**Biaxial strain in the (001) plane as a control on the mean nearest-neighbour distance of Ba2YInSe5 (Cmc2_1)**

The target is a mean nearest-neighbour distance of 2.847 Å for Ba2YInSe5 (Cmc2_1), within 0.001 Å. We calculate with PET-OMat-S in UPET to locate the biaxial strain in the (001) plane that gives it. Runs are available at 0, +1.5, +3 and +4.5 % and at no other setting.

The first run, at 0 %, gives 2.830 Å. With the value too low, the study turns to the side that the physics favours, because stretching a crystal usually moves its atoms apart. It runs +3 % and obtains 2.841 Å. From the last two runs, a linear estimate puts the target at about +4.6 %. The run at +4.5 %, the nearest available setting, returns 2.848 Å. With this the search reaches 2.847 Å within the tolerance and stops.